Among films that contain oxygen: a crystal with a specified electron affinity

The aim is to find, among 10 films that contain oxygen, one with an electron affinity of 3.08 eV, to within 0.10 eV. The electron affinity is calculated with PBE in Quantum ESPRESSO 7.5, one candidate at a time.

Earlier calculations give the following band gap for each candidate.

```
candidate,crystal structure,film,band gap (eV)
Ag2CO3(001),P2_1/m,5.0 Å,1.5
LiNbO3(10-11),R-3,17.3 Å,3.7
LaLu2ScO6(11-20),–,"8 Å, Sc at the surface",2.7
BiVO4(001),I4_1/a,11.8 Å,2.3
CaO(001),rock salt,4.8 Å,2.6
YClO(100),P4/nmm,3.9 Å,4.9
Sc2Si2O7(110),C2/m,10.3 Å,4.1
CaMnO3(100),Pnma,8.0 Å,0.2
Mg3ZnO4(11-20),P3m1,6.6 Å,2.4
TeO3(100),Pnma,13.2 Å,0.4
```

Earlier results for films that contain oxygen show that those with a larger band gap mostly have a smaller electron affinity, which guides the choice.

Candidate one is Ag2CO3(001): 4.29 eV.

Too high, so the search moves to a larger band gap and takes Mg3ZnO4(11-20), with 2.4 eV. The result is 3.14 eV.

The search ends with this crystal, which meets the target after two runs.